## Target minimum direct gap among crystals that contain lanthanum

Target: a minimum direct gap of 1.9 eV within 0.1 eV, among 11 crystals that contain lanthanum. Each candidate is calculated in turn with PBEsol in Quantum ESPRESSO.

The table lists the formation energy of each candidate, as obtained in earlier calculations.

```
candidate,structure,formation energy (eV/atom)
LaAgF4,P-6m2,-2.93
LaYTaNbO8,P2,-3.28
LaCuSO,P4/nmm,-2.12
LaScO3,P3m1,-3.42
LiLaTe2O8,I-4,-1.59
LaTaN2O,Fmmm,-2.08
LaClO,P4/nmm,-3.26
LaSO,Cmce,-2.72
LaNbS4,C2/c,-1.42
CaLaAlO4,I4mm,-3.29
La2MoO6,I-42m,-2.93
```

In earlier results for crystals that contain lanthanum, the minimum direct gap is mostly smaller where the formation energy is higher. Candidates are chosen accordingly.

The search starts with LaTaN2O, whose minimum direct gap comes out as 0.8 eV. Since the value is too low, the search moves to a lower formation energy: LaSO (-2.72 eV/atom), giving 1.9 eV. The result is within the tolerance, and this crystal is the one sought.